This search looks for the biaxial strain in the (001) plane that gives HfSiO4 (I4_1/amd) a band gap of 5.297 eV, to within 0.007 eV. Each run is a PBEsol calculation in VASP 6.6.1. The possible settings are -1, -0.5, 0, +0.5 and +1 %. Values between them were not calculated.

The search starts at 0 %. This gives 5.381 eV. The result is too high. A second run at +0.5 % shows the direction. It gives 5.340 eV. A straight line through the last two runs reaches the target at about +1.02 %. The nearest available setting is +1 %. It gives 5.298 eV. With 5.298 eV at +1 %, the target is met. The search used three runs.